### The mean nearest-neighbour distance of AgMo (Cmmm) as a function of strain along [001] under uniaxial stress

The question for AgMo (Cmmm) is at which strain along [001] under uniaxial stress its mean nearest-neighbour distance reaches 2.6356 Å, within 0.0008 Å. We answer it with PBEsol calculations in SIESTA. The calculations can only be run at the following settings: -2, -1, 0, +1 and +2 %.

At 0 %, the starting point, the result is 2.6435 Å. Too high, then. To learn which way to go, a second run is made at −2 %, and it gives 2.6570 Å. The linear estimate from the last two runs is about +1.2 %. The nearest available setting is +1 %, and there the value is 2.6381 Å. The change was in the right direction, yet too small. Going further, to +2 %, gives 2.6361 Å. Since this lies within the tolerance, no further runs are needed. In total the search took four runs.